The search covers 11 crystals that contain germanium. For each candidate, SIESTA 5.4.2 calculates the minimum direct gap with optB88-vdW. The target is 1.249 eV, with a tolerance of 0.100 eV. PBE was used for an earlier relaxation of the crystal structures.

For all candidates, the mean atomic mass is known in advance. It is listed in the following table.

```
candidate         mean atomic mass (u)
HfGeO4 (Cmmm)                    52.52
SiGeN2O (Cc)                     28.95
Si5Ge (P3m1)                     35.51
SiGeO4 (C222_1)                  27.45
Zr2SiGeO8 (Cmmm)                 34.26
Si3GeSnPbN8 (Pm)                 42.49
SiGeO4 (Cmmm)                    27.45
Si3Ge2SnN8 (Pm)                  32.88
SiGeO4 (C2)                      27.45
Si2GeSnO8 (Cmmm)                 31.29
Si11Ge (Cm)                      31.80
```

For crystals that contain germanium, earlier results show a trend. Where the mean atomic mass is higher, the minimum direct gap is mostly smaller. The choice of candidates follows this trend.

1. Si2GeSnO8 is calculated first. It gives 2.025 eV.
2. This result is too high. The next candidate therefore has a higher mean atomic mass. It is Si5Ge, with a mean atomic mass of 35.51 u. Its result is 1.375 eV.
3. The value exceeds the target. A crystal with a higher mean atomic mass is chosen next: Si3GeSnPbN8, at 42.49 u. It gives 1.238 eV.

The sought crystal has been found. No further candidates are checked.